## On the pressure required for a given volume per atom of CaO (rock salt)

I searched for the pressure that gives CaO (rock salt) a volume per atom of 13.52 Å³, accepting a deviation of 0.08 Å³. All runs used PBEsol with Quantum ESPRESSO. Runs are possible at 0, 5, 10, 15 and 20 GPa and at no other settings.

At 10 GPa, the calculation gives 12.59 Å³.

At this point the result is too low. It is known that pressure lowers the volume per atom, so the search moves to 5 GPa. This gives 13.03 Å³.

Linearly, the target would be reached at about -0.6 GPa. The nearest setting available is 0 GPa, and it yields 13.55 Å³.

That is close enough to the target of 13.52 Å³, and the search concludes after three runs.